**Finding the strain along [001] under uniaxial stress at which AlB2AsP2 (I-4m2) reaches a given band gap**

For AlB2AsP2 (I-4m2), a band gap of 0.373 eV is wanted, with a tolerance of 0.005 eV. The strain along [001] under uniaxial stress is changed from run to run, and the band gap is calculated each time with PBEsol in GPAW. It should be kept in mind that runs are possible at 0, +0.5, +1 and +1.5 % and at no other settings.

A value of 0.443 eV is found in the first run, which is made at 0 %.

The search was started at an extreme setting, and the result came out too high. Only one direction is left open. With +1 %, the next run yields 0.374 eV.

The target is therefore met within the tolerance, and the search ends here after two runs.